Finding the pressure that gives Rh (hcp) the required change in volume per atom

The question is at which pressure the change in volume per atom of Rh (hcp) reaches -0.5 %, within 0.1 %. We answer it with r2SCAN calculations in VASP 6.6.1. For this question, the choice is limited to 1.5, 3, 4.5 and 6 GPa, since those are the only settings at which runs are possible.

Starting at 3 GPa, we obtain -1.0 %.

That is too low, and a single run does not tell us which way to move. A second run at 4.5 GPa gives -1.5 %.

From a linear estimate through the last two points, the target should be reached at roughly 1.5 GPa. Running at the nearest setting, 1.5 GPa, gives -0.5 %.

This falls inside the tolerance, so no further runs are needed. In total the search took three runs.